**Ni3PtSi4 (Cmc2_1): volume per atom against strain along [010] under uniaxial stress**

Ni3PtSi4 (Cmc2_1): which strain along [010] under uniaxial stress gives a volume per atom of 12.688 Å³, to within 0.007 Å³? Calculations with PET-OMAD-S in UPET 0.3.1 should answer this. The available settings are -1.6, -0.8, 0, +0.8 and +1.6 %. No runs are possible between or beyond them.

The first calculation, at 0 %, comes out at 12.656 Å³. +1.6 % next, because the value is too low and stretching a crystal usually gives it more volume. Result: 12.721 Å³. From a linear estimate the target lies at about +0.79 %. The run at +0.8 %, as near as is available, gives 12.688 Å³. That meets the target of 12.688 Å³ within tolerance. No further runs needed.